### Selecting a crystal from films with (11-20) faces by its electron affinity

This section asks which of 11 films with (11-20) faces reaches an electron affinity of 2.717 eV, to within 0.040 eV. Candidates are calculated one by one with LDA in GPAW. Before these calculations, all structures were relaxed with r2SCAN.

The band gap of each candidate is known from earlier calculations. The following table lists these values.

| candidate | crystal structure | film | band gap (eV) |
|---|---|---|---|
| AlIn2Sb3(11-20) | P3m1 | 6.8 Å | 0.3 |
| CaRu2O6(11-20) | P-31m | 10.4 Å | 0.2 |
| Si3Ge4C(11-20) | P3m1 | 3.7 Å | 0.7 |
| GeSn2Te2Se(11-20) | P3m1 | 4.3 Å | 0.9 |
| Ca3SeS2(11-20) | P-6m2 | 10.0 Å | 1.9 |
| MgCd2Te2Se(11-20) | P3m1 | 6.7 Å | 1.7 |
| GeSnSeS(11-20) | R3m | 8.0 Å | 0.9 |
| Al2GaN3(11-20) | P-3m1 | 8.7 Å | 0.6 |
| Ga2AsN(11-20) | R3m | 5.4 Å | 0.3 |
| GaBN2(11-20) | P3m1 | 4.3 Å | 1.4 |
| Al3BiSbAs(11-20) | P3m1 | 8.6 Å | 0.8 |

Within films with (11-20) faces, earlier results show a trend. Those whose band gap is larger mostly have an electron affinity that is smaller. This trend guides which candidate is taken next. The first candidate is MgCd2Te2Se(11-20). Its electron affinity comes out as 4.025 eV. Since the result is too high, Ca3SeS2(11-20) is chosen next for its larger band gap of 1.9 eV. It yields 2.735 eV. This value is within the tolerance. The search thus ends after two runs with this crystal.